The search covers 9 crystals that contain cobalt. Target: a degree of spin polarisation near the Fermi level of 22.7 %, within 2.0 %. Each candidate is calculated in turn, with PBE in SIESTA. Earlier calculations give the mean nearest-neighbour distance of each candidate:

```
candidate,structure,mean nearest-neighbour distance (Å)
CoRhIr2,C2/m,2.65
CoCu3,P-6m2,2.53
FeCoNi,I4mm,2.48
TiCoNiIr,Pmmm,2.61
CoCuPt,P3m1,2.57
NbCo,CsCl type,2.67
K2CoAgF6,Fm-3m,2.21
TiAl3CoW,Amm2,2.68
FeCoNi,Pmm2,2.48
```

The choice is guided by earlier results for crystals that contain cobalt. There, a larger mean nearest-neighbour distance usually means a lower degree of spin polarisation near the Fermi level.

Candidate one is CoRhIr2. Result: 13.7 %. The result is too low. Next is TiCoNiIr, with a smaller mean nearest-neighbour distance (2.61 Å). It gives 23.7 %. This is the crystal sought. The search ends after two runs.